# A chosen mean nearest-neighbour distance for Mo4Te3SeS4 (Pm), reached by varying the biaxial strain in the (001) plane

The target for Mo4Te3SeS4 (Pm) is a mean nearest-neighbour distance of 2.4817 Å, within 0.0004 Å. The setting to find is the biaxial strain in the (001) plane, and PET-OMat-S+D3(BJ) calculations in UPET are used for it. Keep in mind that runs are restricted to -0.5, 0, +0.5 and +1 %.

A first run at 0 % comes out at 2.4846 Å.

The value so far is too high. Since stretching a crystal usually moves its atoms apart, the next setting to try is −0.5 %. It gives 2.4819 Å. Good enough. The search is finished.